We look for the thickness of a film with (0001) faces that gives Li3Sb (P6_3/mmc) an electron affinity of 1.37 eV, to within 0.03 eV, using PBE0@PBE in GPAW 26.7.0. Before these calculations, another method, PBE, relaxes the crystal structures. We can run the calculations only at 4.2, 8.3, 12.5 and 16.7 Å.

We begin with 16.7 Å, which yields 1.95 eV. The first run sits at an end of the available settings and comes out too high. That leaves settings on one side only. Next is 8.3 Å, which gives 1.57 eV.

Right direction, too short a step. The next run at 4.2 Å gives 1.37 eV. This is within the tolerance, so the search stops here.

The following table collects the runs above in chronological order.

| thickness (Å) | electron affinity (eV) |
|---|---|
| 16.7 | 1.95 |
| 8.3 | 1.57 |
| 4.2 | 1.37 |